The question is at which biaxial strain in the (10-10) plane the volume per atom of GeSn2Se3 (P-3m1) reaches 24.910 Å³, within 0.060 Å³. I answer it with PET-OMAD-S calculations in UPET. I can run the calculations only at the following settings: -3, -1.5, 0, +1.5 and +3 %.

I begin with a run at +3 % and obtain 25.186 Å³. The last run left the value too high. Given that stretching a crystal usually gives it more volume, the next setting should be 0 %. With it I get 24.571 Å³. The linear estimate from the last two runs is about +1.7 %. The closest setting is +1.5 %. It gives 24.886 Å³. This meets the target of 24.910 Å³: at +1.5 %, the value is 24.886 Å³. The search took three runs.

The table below lists all runs described above, in the order in which I made them.

| strain (%) | volume per atom (Å³) |
|---|---|
| 3 | 25.186 |
| 0 | 24.571 |
| 1.5 | 24.886 |